For Co2RhRu (C2/m), the maximum atomic spin moment should come to 1.361 μB, within 0.007 μB. Calculations with PBE in GPAW 26.7.0 determine the biaxial strain in the (100) plane needed. Calculations are available only at the following settings: -1, 0, +1 and +2 %.

A first calculation at 0 % yields 1.404 μB. Since the result is too high and one run cannot tell the direction, a second run follows at +2 %. It gives 1.507 μB. Drawing a straight line through the last two results puts the target near -0.8 %. At the nearest setting, -1 %, the result is 1.358 μB. That falls within the tolerance, which ends the search. It took three runs in total.